### Finding a set density among crystals of space group P-3m1

The question is which of 11 crystals of space group P-3m1 reaches a density of 10.179 g/cm³, within 0.200 g/cm³. Each candidate is calculated in turn, with PBEsol in VASP.

The candidates, with their known mean atomic mass:

```
candidate    mean atomic mass (u)
Ba3CaNb2O9                   52.1
Pr2SO2                       69.2
LaBiO3                       79.2
Re2MoO9                      51.0
Cu3Bi2                      121.7
CaMn2Se3                     64.5
ZnCdC2N4                     32.2
Cs2MgHfBr6                   94.8
NbBi2Te3                    148.9
ScInO3                       41.6
Ni6Cu2AuSn3                  86.0
```

Earlier results for crystals of space group P-3m1 show a trend. Those with a higher mean atomic mass mostly have a higher density. This guides the choice of candidates. The search starts with Ba3CaNb2O9. Result: 5.939 g/cm³. The last result is too low, so the search moves to a higher mean atomic mass. Cu3Bi2 (121.7 u) gives 10.270 g/cm³. This crystal is the one sought. The search ends.